A scan over the biaxial strain in the (0001) plane to reach a wanted strain normal to the plane for CaSnBi2O6 (R-3)

For CaSnBi2O6 (R-3), we look for the biaxial strain in the (0001) plane at which the strain normal to the plane comes to −0.27 % within 0.07 %. All runs use PBE and are done in VASP. Runs can be done at -1.5, -0.75, +0.75 and +1.5 %, but not at any setting in between or beyond.

The search begins at −1.5 %, with a result of 0.75 %. The current result is too high. Given that a crystal that is stretched in a plane usually gets thinner across it, the setting +0.75 % is the sensible next step, and it yields −0.30 %. That falls close enough to −0.27 %, and the search is done.